## Searching crystals of space group Amm2 for a target mean nearest-neighbour distance

To find which of 12 crystals of space group Amm2 reaches a mean nearest-neighbour distance of 2.1377 Å within 0.0300 Å, calculations with MACE-MPA-0 in MACE 0.3.16 are made candidate by candidate.

For every candidate the mean atomic mass is already known, as listed below.

```
candidate      mean atomic mass (u)
Al2In2Sb3As                      90
TiAlBi2O6                        59
Al4AsP3                          34
ZrTiW2N2                         89
Sc3ZrHf2FeTe2                    99
Sr8Au5Pt3As8                    120
Ba3SrTi2O8                       52
GaIn3As4                         89
Au4SiPbSb4                      151
SrCaSn2O6                        46
LuYInNi2                         99
LuHfAlO5                         58
```

For crystals of space group Amm2, earlier results indicate that the mean nearest-neighbour distance is mostly larger where the mean atomic mass is higher. The search uses this as a guide.

Calculated first, GaIn3As4 gives 2.5939 Å.

With the result above the target, SrCaSn2O6 is chosen for its lower mean atomic mass of 46 u. It gives 2.1395 Å.

The crystal thus meets the target within the tolerance, and the search ended.